I sought the pressure at which the electronic permittivity of In2Ge2O7 (Fd-3m) comes to 4.65 with a tolerance of 0.01, running PBEsol calculations in VASP at several settings. The available data are limited to the settings 0, 1.5, 3 and 4.5 GPa.

At 0 GPa, the starting point, the result is 4.77. I began at one end of the range of settings, and the result there was too high. All remaining candidates lie on the opposite side, so the second run uses 1.5 GPa. It gives 4.73. A linear estimate from the last two results places the target near 4.5 GPa. I therefore ran at 4.5 GPa, the closest setting available, which gives 4.65. The result falls within the tolerance, and three runs were enough to reach it.